The question is at which pressure the mean nearest-neighbour distance of Zn3CuGe2O6 (P4mm) reaches 2.020 Å, within 0.001 Å. Calculations with rev-vdW-DF2 in VASP provide the answer. Calculations are available only at 0, 1.5, 3 and 6 GPa, so the search is confined to these settings.

The first calculation, at 0 GPa, gives 2.033 Å.

Because pressure usually brings the atoms closer together, a result that is too high points to the side of the range where 3 GPa lies, and the run at that setting gave 2.020 Å. This lies within the tolerance, and the search ended there.